Results of the density search over crystals that contain fluorine

Here is the search for a density of 3.682 g/cm³, within 0.090 g/cm³, among 11 crystals that contain fluorine. Each candidate was calculated in turn with RPBE in SIESTA.

For guidance I had the mean atomic mass of all candidates already, as in this table.

| candidate | structure | mean atomic mass (u) |
|---|---|---|
| Cs6TeSF2 | Fm-3m | 99.5 |
| RbCdF3 | cubic perovskite | 51.0 |
| HfMoO4F2 | Pmmm | 47.1 |
| RbHgF3 | cubic perovskite | 68.6 |
| Li2BiAsF12 | P-1 | 32.9 |
| ZrNiF6 | Fm-3m | 33.0 |
| KCdF3 | cubic perovskite | 41.7 |
| KZnF3 | cubic perovskite | 32.3 |
| MgMnF4 | Cmmm | 25.9 |
| Cs3SF | Pm-3m | 90.0 |
| PdPtF8 | C2 | 45.3 |

The guide here was a trend from earlier results for crystals that contain fluorine, in which a higher mean atomic mass mostly comes with a higher density.

First up was KZnF3, with a result of 3.591 g/cm³.

That is too low, so the next candidate needed a higher mean atomic mass: ZrNiF6, with 33.0 u. It gave 3.206 g/cm³.

That moved away from the target. So for ZrNiF6 the mean atomic mass alone doesn't decide it. With the result too low, HfMoO4F2 came next because of its higher mean atomic mass (47.1 u). It gave 4.813 g/cm³.

The value was above the target. Going to a lower mean atomic mass meant KCdF3, at 41.7 u, which gave 3.714 g/cm³.

That matches the target of 3.682 g/cm³, so the search among the crystals ended here after four runs.